## Adjusting the pressure to obtain a chosen volume per atom for Si3Ge2SnC2 (Pm)

This part of the report searches for the pressure that gives Si3Ge2SnC2 (Pm) a volume per atom of 13.9 Å³, within 0.1 Å³, based on calculations with rev-vdW-DF2 in CP2K 2026.2. Only the settings 0, 5, 10, 15 and 20 GPa were available for the runs.

Starting at 0 GPa, the calculation returns 16.3 Å³. Physics gives a clear hint here: pressure lowers the volume per atom. With the value too high, the next setting to try was 5 GPa, and it produced 15.5 Å³. A linear estimate from the last two runs puts the target near 15.0 GPa, so I chose the nearest available setting, 15 GPa, where the result is 14.3 Å³. The last two runs give a straight line that meets the target at roughly 18.3 GPa, and the run at the closest available setting, 20 GPa, gives 13.9 Å³. That is within the tolerance, so this run concluded the search.

The table below lists all of the runs described above, in the order in which they were carried out.

```
pressure (GPa),volume per atom (Å³)
0,16.3
5,15.5
15,14.3
20,13.9
```